Which of 9 crystals that contain potassium has a maximum zone-centre phonon frequency without LO shift of 321 cm⁻¹, within 10 cm⁻¹? The maximum zone-centre phonon frequency without LO shift is calculated for one candidate at a time, with PET-MAD-S 1.6 in UPET. The candidates and their known mean atomic mass are as follows.

\begin{tabular}{lrr}
\hline
candidate & structure & mean atomic mass (u) \\
\hline
KAuBr2 & P-3m1 & 99.0 \\
K2SnAs2 & Ibam & 69.3 \\
KYPt2P2 & Pmm2 & 96.7 \\
K2InAs & P6\_3/mmc & 67.0 \\
K5PS4Cl2 & Amm2 & 35.5 \\
KClF4 & I4/mcm & 25.1 \\
K2TlWF6 & Fm-3m & 58.0 \\
K2GeSnBr6 & Pm & 74.9 \\
K2Sn2CS & P3m1 & 59.9 \\
\hline
\end{tabular}

Among crystals that contain potassium, a higher mean atomic mass has mostly been found together with a lower maximum zone-centre phonon frequency without LO shift in earlier results. The search makes use of this.

The search opens with K2InAs. Its maximum zone-centre phonon frequency without LO shift is 134 cm⁻¹.

The value is below the target, which points to a lower mean atomic mass. Accordingly, K5PS4Cl2 (mean atomic mass 35.5 u) is calculated and gives 532 cm⁻¹.

According to a straight line through the last two points, the target lies at a mean atomic mass of about 52.2 u. The remaining candidate closest to this is K2TlWF6 (58.0 u), giving 507 cm⁻¹.

This is too high, so a crystal with a higher mean atomic mass is chosen next: K2Sn2CS, with a mean atomic mass of 59.9 u. It gives 472 cm⁻¹.

After four runs, the search ends without a match. The results so far, together with the rule that guided the search, place the wanted crystal at a mean atomic mass between 59.9 u and 67.0 u, yet none of the remaining candidates falls within that interval. The closest result was obtained for K2Sn2CS, at 472 cm⁻¹.